Runs with PET-OMAD-S in UPET are used to pin down the share of Te replaced by Se at which the lattice parameter a of MgTe (wurtzite) equals 4.308 Å, to within 0.020 Å. Runs can only be done at 0, 25, 50, 75 and 100 %. Nothing in between is available.

We begin at 0 %, which gives 4.558 Å. Value too high on the first run, at the limit of the range. With only one side left to try, 25 % is the obvious next step. It returns 4.473 Å. Drawing a straight line through the last two points puts the target near 74 %. We run the nearest available setting, 75 %, and get 4.309 Å. That is within the tolerance of the target, so the search stops here after three runs.